This section locates the pressure at which the calculated mean nearest-neighbour distance of Hf2SnO6 (P-3m1) equals 2.154 Å, within 0.001 Å. All runs use PET-MAD-S 1.6+D3(BJ) in UPET 0.3.1. Runs can be carried out only at 0, 2.5, 5, 7.5 and 10 GPa, with no intermediate settings.

Starting from 0 GPa, the calculation gives 2.177 Å. The value obtained so far is too high. It is known that pressure usually brings the atoms closer together, so the search moves to 5 GPa and obtains 2.165 Å.

A straight line through the last two runs reaches the target at about 9.6 GPa. The nearest available setting, 10 GPa, gives 2.154 Å. The result is close enough to the target of 2.154 Å, so no further runs are needed.